# Finding the biaxial strain in the (001) plane that gives WMoSi3Ge (P4mm) a chosen density

This search looks for the biaxial strain in the (001) plane that gives WMoSi3Ge (P4mm) a density of 8.78 g/cm³ ± 0.03 g/cm³. The runs are made with LDA in VASP 6.6.1. The available settings are limited to -2, -1, 0, +1 and +2 %.

The search starts at 0 %. The result is 8.91 g/cm³.

So far the value is too high. It is known that stretching a crystal usually lowers its density. This points to +2 % as the next setting. The result is 8.63 g/cm³.

A straight line through the last two runs reaches the target near +0.9 %. The nearest available setting is +1 %, which gives 8.77 g/cm³.

This lies within the tolerance. The search ends after three runs.